The question here is which of 11 crystals that contain manganese has a Young's modulus of 71 GPa, within 8 GPa. The Young's modulus is calculated with MACE-MPA-0 in MACE 0.3.16, one candidate at a time.

The table below lists the volume per atom of each candidate, taken from earlier calculations.

| candidate | structure | volume per atom (Å³) |
|---|---|---|
| Mn2GaCdNi4 | R-3m | 13.10 |
| Cs4MnCoS4 | I222 | 33.18 |
| MnReSb8 | P1 | 26.71 |
| Mn3AlC | Pm-3m | 11.29 |
| VMnP2 | Pmn2_1 | 12.66 |
| MnFeCo2Ni4 | P-4m2 | 11.34 |
| Mn2ZnCdS4 | Pm | 22.62 |
| Sc5MnAl2C2 | I4/mmm | 17.02 |
| Mn2PdPt | Pmmm | 15.14 |
| Mn6GePbC2 | P4/mmm | 12.39 |
| MnPb2S3 | C2/m | 23.56 |

Earlier results for crystals that contain manganese show that those with a larger volume per atom mostly have a lower Young's modulus. This guides the choice of the next candidate.

The search begins with Mn3AlC, and the result is 245 GPa.

The value is too high, which points to a larger volume per atom. The next choice, MnReSb8 at 26.71 Å³, yields 69 GPa.

So this is the crystal that was looked for, and no further candidates need to be checked.